Target: a mean nearest-neighbour distance of 2.55 Å for GaAlSb2 (P-4m2), within 0.01 Å. Setting varied: share of Sb replaced by As. Method: PET-MAD-S 1.6 in UPET. The data set covers 0, 25, 50, 75 and 100 % and no other settings.

The first run, at 100 %, gives 2.46 Å. The first run used a setting at one end of the range. Its result was too low. Only settings on one side are left. The next run uses 50 % and gives 2.52 Å.

A straight line through the last two runs reaches the target at about 25 %. The nearest available setting is 25 %. It gives 2.55 Å. The target is met within the tolerance. The search ends after three runs.